Which share of S replaced by Te puts the mean nearest-neighbour distance of SiS2 (Ibam) at 2.269 Å, allowing 0.020 Å either way? Runs with r2SCAN+D3(BJ) in the unnamed code provide the answer. Runs were possible at a fixed set of values, namely 0, 25, 50, 75 and 100 %.

We start at 100 %. The result is 2.522 Å. The first run sat at one end of the range of settings, and its result came out too high. That leaves settings on one side only. The next run, at 75 %, gives 2.335 Å.

Right direction, not far enough. The search continues at 50 %, which yields 2.266 Å. It lies within the tolerance of the target. No further run is needed.

For reference, the following table collects each run from the text in its original order.

<table>
<tr><th>share replaced (%)</th><th>mean nearest-neighbour distance (Å)</th></tr>
<tr><td>100</td><td>2.522</td></tr>
<tr><td>75</td><td>2.335</td></tr>
<tr><td>50</td><td>2.266</td></tr>
</table>